# Which share of I replaced by Cl gives MgI2 (CdI2 type) the wanted band gap

I looked for the share of I replaced by Cl that brings the band gap of MgI2 (CdI2 type) to 4.1 eV, within 0.1 eV, using r2SCAN in VASP 6.6.1 and trying one setting after another. I should add that the structures used here had already been relaxed with r2SCAN+D3(BJ). The settings open to us are 0, 16.7, 83.3 and 100 %, and no other values can be run.

The first run, at 16.7 %, gave 4.3 eV. It was too high, and without a second point I had no idea which way to go, so I ran 83.3 % as well, giving 5.5 eV. The last two runs, joined by a straight line, point to about 6 %. I ran the nearest setting available, 0 %, which came out at 4.1 eV. Since this lies within the tolerance, the search was complete after three runs.